At which biaxial strain in the (001) plane does the mean nearest-neighbour distance of MnO2 (rutile) reach 1.8541 Å, within 0.0007 Å? Calculations with PBEsol in VASP answer this. We can run the calculation at -1.5, -1, -0.5 and 0 % only.

We begin at 0 % and get 1.8670 Å. At this point the value is too high. The next setting follows from a known fact: stretching a crystal usually moves its atoms apart. So we take -1 %. This gives 1.8613 Å. Right direction, not far enough. We continue to -1.5 % and get 1.8537 Å. This is within the tolerance. The search ends. Between the runs, the value would be exactly 1.8541 Å at about -1.474 %.